The question here is at which pressure the band gap of GeCl3 (R-3) reaches 5.497 eV, within 0.003 eV. Calculations with GLLB-SC in GPAW answer it. The crystal structures themselves had been relaxed beforehand with a different method, HSE06+D3. Since the calculations can only be done at 0, 1, 2, 3 and 4 GPa, the question really comes down to which of these settings gets closest.

A first run at 0 GPa gives 5.538 eV. Starting at an extreme setting has a useful consequence here: the value was too high, so every remaining candidate lies on the same side. The next run used 1 GPa and returned 5.507 eV. Moving in the same direction was correct but did not go far enough. At 2 GPa, further along, the value is 5.505 eV. Still not there, although the change went the right way. The next setting is 3 GPa, further on, and it gives 5.498 eV. That is close enough to 5.497 eV, so no further runs were needed.